The search covers 8 crystals of space group R-3m that contain iodine and seeks a lattice parameter a of 4.56 Å, within 0.01 Å. The lattice parameter a of each candidate is calculated separately with PBE+D3(BJ) in the unnamed code. The following table gives the known mean atomic mass of every candidate.

| candidate | mean atomic mass (u) |
|---|---|
| PbI2 | 153.7 |
| ZnPbI4 | 130.0 |
| HgPbI4 | 152.6 |
| CdPbI4 | 137.9 |
| InCuI4 | 114.3 |
| LiInI4 | 104.9 |
| InAuI4 | 136.6 |
| MnPbI4 | 128.3 |

Earlier results for crystals of space group R-3m that contain iodine show that those with a higher mean atomic mass mostly have a larger lattice parameter a. This guides the choice of candidates.

For MnPbI4, the first candidate, the calculation gives 4.26 Å. This result is too low, so the next candidate has a higher mean atomic mass: PbI2, with 153.7 u. It gives 4.55 Å. This is the crystal that was looked for, and the search ends.